**Searching among crystals that contain caesium for a wanted minimum direct gap**

Using PBE0 in VASP 6.6.1, we calculate the minimum direct gap of one candidate at a time, looking among 8 crystals that contain caesium for one that gives 2.76 eV within 0.10 eV. The geometry of each crystal comes from an earlier relaxation with LDA, a separate method. Each candidate's mean atomic mass is known in advance and appears in the table.

```
candidate    structure  mean atomic mass (u)
CsPbHBr2        P4/mmm                   100
Cs2In2Br3F3        R3m                    79
Cs2RbBiF6        Fm-3m                    67
Cs2InBiF6        Fm-3m                    70
CsPbBr2F        P4/mmm                   104
Cs2TlBiF6        Fm-3m                    79
Cs2AgBiF6        Fm-3m                    70
CsPbBr2Cl       P4/mmm                   107
```

For crystals that contain caesium, earlier results suggest that a higher mean atomic mass usually goes with a smaller minimum direct gap. This helps us decide which candidate to try.

We start with CsPbBr2F. The calculation gives 3.11 eV.

Too high. The next candidate should have a higher mean atomic mass, so we take CsPbBr2Cl, at 107 u, and get 2.77 eV.

We are now close enough to the target of 2.76 eV, and this crystal is the one we wanted.